The target is a minimum direct gap of 2.289 eV, with a tolerance of 0.060 eV, and the candidates are 12 crystals that contain indium. Their minimum direct gap is calculated individually with HSE06@PBE in GPAW. The crystal structures had previously been relaxed with PBE. The following table lists the candidates together with the mean atomic mass of each, already known.

| candidate | structure | mean atomic mass (u) |
|---|---|---|
| Ga2InN3 | P6_3mc | 49 |
| Ga5InP6 | Cm | 54 |
| In2Tl2IBr2Cl | P4mm | 120 |
| AlIn5P6 | Cm | 66 |
| Y2AlIn2N5 | Imm2 | 50 |
| AlInS3 | R3c | 48 |
| NaInF4 | R-3m | 36 |
| Ga3In5O12 | P1 | 49 |
| ZnIn2O4 | spinel | 51 |
| YGa4InN6 | Cm | 47 |
| GaIn2AsP2 | P3m1 | 73 |
| AlIn5N6 | R3 | 57 |

Within crystals that contain indium, those with a higher mean atomic mass have in earlier results mostly shown a smaller minimum direct gap. The next candidate is chosen with this in mind.

The search begins with ZnIn2O4. Its minimum direct gap is 2.648 eV.

Since the value is too high, the search moves to a higher mean atomic mass and takes AlIn5N6 (57 u), which yields 1.038 eV.

Too low a result calls for a lower mean atomic mass. The candidate Ga5InP6, at 54 u, gives 1.799 eV.

For the target of 2.289 eV, the required mean atomic mass lies between 51 u and 54 u, as follows from the results collected and the rule applied in the search. No untried candidate has a mean atomic mass within these bounds, so the search closes with no match. The closest result was that of ZnIn2O4, 2.648 eV.